For GeTe (R3m), we search for the biaxial strain in the (0001) plane that gives a band gap of 0.46 eV, within 0.01 eV, using r2SCAN as implemented in VASP 6.6.1. We compute this quantity only at -1.6, -0.8, 0, +0.8 and +1.6 %.

The search begins at 0 %, which yields 0.58 eV. This lies above the target, and one point cannot show how the value changes, so a second run follows at -1.6 %. It gives 0.46 eV. This result lies within the tolerance, and the search ends.